Screening films with (11-20) faces that contain oxygen for a target electron affinity

The question is which of 8 films with (11-20) faces that contain oxygen has an electron affinity of 5.436 eV, within 0.050 eV. The electron affinity is calculated for one candidate at a time, with PBE+D3(BJ) in CP2K 2026.2. The geometries come from an earlier relaxation with PBEsol, a separate method. Earlier calculations give the band gap of each candidate. The table lists them.

```
candidate            crystal structure                    film  band gap (eV)
MgZn3O4(11-20)                     R3m                   4.8 Å           1.83
AlGaO3(11-20)                      R3c                   4.9 Å           2.05
Mg5Zn3Sn2O10(11-20)                  –  8 Å, Sn at the surface           2.46
MgZn2O3(11-20)                    P3m1                   4.8 Å           1.97
ZnGaTlO4(11-20)                    R3m                   8.5 Å           0.54
MgZnO2(11-20)                      R3m                   6.5 Å           2.06
GaCuO2(11-20)                 P6_3/mmc                   7.4 Å           0.57
Mg5Zn3Cu2O10(11-20)                  –  8 Å, Cu at the surface           1.31
```

Earlier results for films with (11-20) faces that contain oxygen show a pattern. Those with a larger band gap mostly have a smaller electron affinity. This guides our choice among them.

1. The search begins with Mg5Zn3Cu2O10(11-20), which gives 3.813 eV.
2. This is below the target. A smaller band gap should help. ZnGaTlO4(11-20) has a band gap of 0.54 eV, and its result is 5.418 eV.

This value is close enough to 5.436 eV. The search is complete after two runs.